At which pressure does the volume per atom of ScB2 (P6/mmm) reach 9.6 Å³, within 0.1 Å³? This is answered by calculations with r2SCAN in GPAW. The possible settings for a run are limited to 0, 3, 6 and 12 GPa, so the answer has to be found among these values.

A first calculation at 0 GPa returns 10.0 Å³.

The present result is too high, and pressure lowers the volume per atom. This points to 3 GPa as the next setting. There the value comes out at 9.9 Å³.

Assuming a straight-line dependence through the last two runs, the target would be met at about 12.0 GPa. At 12 GPa, the nearest available setting, the result is 9.5 Å³.

With this the target of 9.6 Å³ is met within the tolerance, and the search is complete.